# Finding the pressure that gives HfSnO4 (P-4m2) the wanted volume per atom

Using GPAW with MS2, I searched for the pressure at which the volume per atom of HfSnO4 (P-4m2) comes to 10.58 Å³, within 0.03 Å³. The runs are limited to the following settings: 0, 3, 6, 9 and 12 GPa.

Starting point 0 GPa, result 11.20 Å³.
Pressure lowers the volume per atom. Given that the value is too high, 6 GPa is the sensible next setting, and it gives 10.86 Å³.
A linear estimate gives about 10.9 GPa. The closest available setting is 12 GPa, with 10.58 Å³.
Close enough to the target of 10.58 Å³. Done after three runs.